The lattice parameter c of TaWTe2Se2 (P3m1) as the pressure is varied

We sought the pressure at which the lattice parameter c of TaWTe2Se2 (P3m1) reaches 13.1188 Å, within 0.0400 Å. The lattice parameter c was calculated with rev-vdW-DF2 in VASP. Only 0, 2, 4 and 8 GPa are available as settings for the runs.

We started at 0 GPa. This gives 13.4666 Å.

The current result is too high. Because pressure usually shortens the lattice parameters, the search moved to 4 GPa, which gave 12.9023 Å.

The linear estimate is 2.5 GPa. The nearest setting we can use is 2 GPa. It gives 13.1215 Å.

The target was 13.1188 Å, and this result is within the tolerance. The search ended after three runs.

Each run from the steps above is given in the table below, in the order performed.

```
pressure (GPa)	c (Å)
0	13.4666
4	12.9023
2	13.1215
```